A crystal with a set estimated Vickers hardness among crystals of space group Pmm2

Which of 9 crystals of space group Pmm2 has an estimated Vickers hardness of 5.68 GPa, within 0.10 GPa? The estimated Vickers hardness is calculated for one candidate at a time, with PBEsol in VASP 6.6.1.

The mean nearest-neighbour distance of each candidate is known from earlier calculations. The table below lists them.

```
candidate   mean nearest-neighbour distance (Å)
AlIn3Sb4                                   2.75
AlGa5As4P2                                 2.41
Al8SbAs7                                   2.47
Al6Sb3AsP2                                 2.48
Al4SbAsP2                                  2.43
Ga4SbAsP2                                  2.42
B4SbAsP2                                   2.02
In4SbAsP2                                  2.61
Al4SbAs2P                                  2.47
```

Guide for this search: among crystals of space group Pmm2, those with a larger mean nearest-neighbour distance mostly have a lower estimated Vickers hardness. This comes from earlier results.

1. The first candidate is AlGa5As4P2. Its estimated Vickers hardness comes out as 6.88 GPa.
2. The result is above the target. Al8SbAs7 has a larger mean nearest-neighbour distance (2.47 Å) and is tried next. It gives 5.69 GPa.

This crystal fits. The search is complete after two runs.